### Determination of the biaxial strain in the (001) plane at which GaMo4Te8 (F-43m) attains a specified mean nearest-neighbour distance

The task is to find the biaxial strain in the (001) plane at which GaMo4Te8 (F-43m) has a mean nearest-neighbour distance of 2.6538 Å, to within 0.0007 Å. The answer is sought through PBE calculations in GPAW 26.7.0. Runs can be performed only at -1, 0, +1 and +2 %.

At 0 %, the starting point, the result is 2.6472 Å. The last value was too low, and stretching a crystal usually moves its atoms apart. Accordingly, +1 % is tried next and yields 2.6506 Å.

Drawing a straight line through the two latest results gives roughly +1.9 %. The run is made at +2 %, the nearest available, and returns 2.6536 Å. This falls within the tolerance of the target, so the search ends.